Selecting one of the crystals of space group C2 by its minimum optical phonon frequency

Among 15 crystals of space group C2, we seek one whose minimum optical phonon frequency is 71.4 cm⁻¹, to within 5.0 cm⁻¹. Each candidate is calculated in turn with PET-OMat-S, using UPET.

The table below lists the bulk modulus of the candidates, as obtained in earlier calculations.

| candidate | bulk modulus (GPa) |
|---|---|
| V2Si3Ge | 162.8 |
| V2MnCuSe7 | 36.3 |
| Zr2Ti2Si5Ge3 | 118.2 |
| HfV2O6 | 8.9 |
| Zn4Hg2Te4SeS | 43.1 |
| TiTaSi3Ge | 152.4 |
| Si3Ge3N8 | 215.6 |
| Ti2TaAl2W3 | 176.8 |
| Cd4Sb6ICl | 20.8 |
| YSc2In3N6 | 163.6 |
| Zn2Sn2As3P | 54.8 |
| Ti3NbSi4Ge4 | 132.8 |
| Ga2In4SbAs5 | 48.8 |
| Al3Cu2Ag | 100.3 |
| Si5Ge7 | 61.6 |

The choice is guided by a tendency seen in earlier results for crystals of space group C2: a higher bulk modulus mostly goes with a higher minimum optical phonon frequency. The first calculation, for Zn4Hg2Te4SeS, yields a minimum optical phonon frequency of 22.9 cm⁻¹. Too low a value calls for a higher bulk modulus. The next candidate is Al3Cu2Ag, at 100.3 GPa, and it yields 78.4 cm⁻¹. Too high a value calls for a lower bulk modulus. The next candidate is Si5Ge7, at 61.6 GPa, and it yields 74.2 cm⁻¹. This crystal is therefore the one sought, and the search ends here.